To find which of 13 crystals that contain magnesium reaches a transverse speed of sound of 3.24 km/s within 0.07 km/s, calculations with SevenNet-l3i5 in SevenNet are made candidate by candidate.

The mean nearest-neighbour distance of each candidate is known from earlier calculations and is listed below.

```
candidate    structure  mean nearest-neighbour distance (Å)
La2MgGeO6       P4/mmm                                2.057
Sr4MgZnN4         Cmmm                                2.192
Mg4ZnCd2O7          Cm                                2.116
LiMg2In2Ni3      P-4m2                                2.687
MgZnGe2O6         C2/c                                1.818
LiMg2Au           R-3m                                2.748
MgSnPb4S6         P2/m                                2.836
MgZnSi2O6           R3                                1.832
MgZn3Se4          P3m1                                2.498
MgCd2Se2S        I-4m2                                2.591
Mg3GaInO6          R3m                                1.994
Mg2PbO4         spinel                                2.107
MgGa4CdO8        F-43m                                2.032
```

For crystals that contain magnesium, earlier results indicate that the transverse speed of sound is mostly lower where the mean nearest-neighbour distance is larger. The search uses this as a guide.

The first candidate is LiMg2Au, and its transverse speed of sound comes out as 1.38 km/s.

The value falls short, so the choice falls on a smaller mean nearest-neighbour distance: MgGa4CdO8 (2.032 Å) yields 3.20 km/s.

Since this is within the tolerance of the target value, this crystal is the one that was looked for, found after two runs.